We look for a crystal among 9 crystals of four elements whose effective electron mass is 0.500 mₑ, to within 0.010 mₑ. Each candidate is calculated in turn with r2SCAN, using the unnamed plane-wave code. Previous calculations have established the band gap of each candidate. These values are collected here.

```
candidate   structure  band gap (eV)
AlIn5AsP5        P3m1            0.9
Mg4ZrGeO8         I-4            3.9
LaGa2BiO6       P-3m1            2.6
CaInAsO        P6_3mc            1.3
BaCaHf2O6      P4/mmm            4.2
BaSc2ZrO6      P4/mmm            1.6
Al3B2AsP4         R3m            0.8
Mg2Zn3CdO6         R3            1.7
Cd2GeSnO6          R3            1.6
```

Earlier results for crystals of four elements show that those with a larger band gap mostly have a larger effective electron mass. This guides the choice of the next candidate.

1. For Mg4ZrGeO8, the first crystal calculated, the result is 0.407 mₑ.
2. That is below the target, so we choose BaCaHf2O6, whose band gap of 4.2 eV is larger. It gives 0.498 mₑ.

It matches the target of 0.500 mₑ within the tolerance, and the search stops after two runs.